For ScOF (P2_1/c), we seek the biaxial strain in the (001) plane at which the volume per atom equals 11.697 Å³ within 0.020 Å³, using PET-OMat-S+D3(BJ) calculations in UPET 0.3.1. For reference, the available settings are -1, 0, +1 and +2 %, and no others.

At 0 %, the first calculation yields 11.554 Å³.
The value so far is too low. Since stretching a crystal usually gives it more volume, the next run moves to +1 %, which gives 11.705 Å³.
The value is now close enough to 11.697 Å³, and the search ends after two runs.
For reference, interpolating the results gives about +0.95 % as the setting for exactly 11.697 Å³.